**The estimated Vickers hardness of crystals of space group Imm2: selecting a candidate with a desired value**

The aim here is to identify, among 10 crystals of space group Imm2, a crystal whose estimated Vickers hardness equals 7.05 GPa within 0.20 GPa. Candidates are calculated one after another with PET-OMat-S in UPET 0.3.1. The candidates, together with their volumes per atom from earlier calculations, are listed below.

```
candidate   volume per atom (Å³)
Al3GaSbAs3                  25.2
Ga5As4N                     20.9
Ga3AsP2                     21.8
SiC3                         8.2
In3AsP2                     27.5
Al3AsP2                     21.7
Si9C                        18.0
GaInBN3                     10.7
AlGa4AsP4                   21.4
In5AsP3N                    24.6
```

Previous results for crystals of space group Imm2 indicate that the estimated Vickers hardness is mostly lower where the volume per atom is larger. This relation informs the selection. The first candidate is SiC3, for which the estimated Vickers hardness comes out as 32.88 GPa. To lower the result, the search moves to a larger volume per atom, selecting Al3GaSbAs3 (25.2 Å³). The value obtained is 5.41 GPa. A straight line through the preceding two results meets the target at a volume per atom of approximately 24.2 Å³. The candidate closest to this is In5AsP3N, with 24.6 Å³, and it yields 4.87 GPa. With In5AsP3N, the result moves away from the target, in contrast to what the rule of thumb suggests. Since the volume per atom is clearly not decisive by itself, the search is continued. Being too low, this value points to a crystal with a smaller volume per atom. Ga3AsP2, with 21.8 Å³, is calculated next and gives 6.85 GPa. This crystal is therefore the one sought, and the search ends.